**Screening crystals of space group C2/m that contain oxygen for their Young's modulus**

The task here is to find, among 15 crystals of space group C2/m that contain oxygen, a crystal whose Young's modulus is 200.05 GPa within 9.00 GPa. Each candidate is calculated in turn with rigid-ion Morse in LAMMPS. For each candidate, the volume per atom is already known from earlier calculations, and we list it below.

```json
[
  {"candidate": "SrCa3O4", "volume per atom (Å³)": 14.39},
  {"candidate": "SiSn3O8", "volume per atom (Å³)": 10.99},
  {"candidate": "Ba4ZrSnO8", "volume per atom (Å³)": 16.71},
  {"candidate": "GeSn3O8", "volume per atom (Å³)": 11.28},
  {"candidate": "MgCo3O4", "volume per atom (Å³)": 9.54},
  {"candidate": "Mg3Zn2O5", "volume per atom (Å³)": 9.34},
  {"candidate": "Mg5Zn2O7", "volume per atom (Å³)": 9.39},
  {"candidate": "Ti2SiGeO8", "volume per atom (Å³)": 9.65},
  {"candidate": "SiGe3O8", "volume per atom (Å³)": 9.14},
  {"candidate": "BaCa3O4", "volume per atom (Å³)": 15.18},
  {"candidate": "Ba2Sn3O8", "volume per atom (Å³)": 16.35},
  {"candidate": "TiZnO3", "volume per atom (Å³)": 11.43},
  {"candidate": "Sr3Ca2O5", "volume per atom (Å³)": 15.57},
  {"candidate": "Mg5ZnSi2O10", "volume per atom (Å³)": 10.65},
  {"candidate": "Zn2GeSnO6", "volume per atom (Å³)": 11.49}
]
```

For crystals of space group C2/m that contain oxygen, earlier results indicate that the Young's modulus is mostly lower where the volume per atom is larger. The choice of candidates follows this trend.

We begin with SiSn3O8, whose Young's modulus comes out at 306.73 GPa. To bring the value down, the next candidate is SrCa3O4, with a larger volume per atom, namely 14.39 Å³. Its result is 146.93 GPa. Since the value is too low, we choose Zn2GeSnO6, which has a smaller volume per atom of 11.49 Å³. The calculation yields 202.74 GPa. This value lies within the tolerance of the target, so this crystal is the one we were looking for.